This section determines the biaxial strain in the (0001) plane that brings the volume per atom of WN (P6_3/mmc) to 10.41 Å³ within 0.04 Å³. The calculations use PBEsol in VASP. Our calculations admit no settings other than -3, -1.5, 0, +1.5 and +3 %.

At 0 %, the starting point, the calculation yields 10.02 Å³. So far the value is too low. Given that stretching a crystal usually gives it more volume, the search turns to +1.5 %, where the calculation yields 10.23 Å³. A straight line through the two latest runs meets the target near +2.8 %. The closest setting on offer is +3 %. It returns 10.44 Å³. With this value inside the tolerance, the search stops. It takes three runs in all.

For reference, the next table gathers all of these runs in the sequence in which they were performed.

```
strain (%)	volume per atom (Å³)
0	10.02
1.5	10.23
3	10.44
```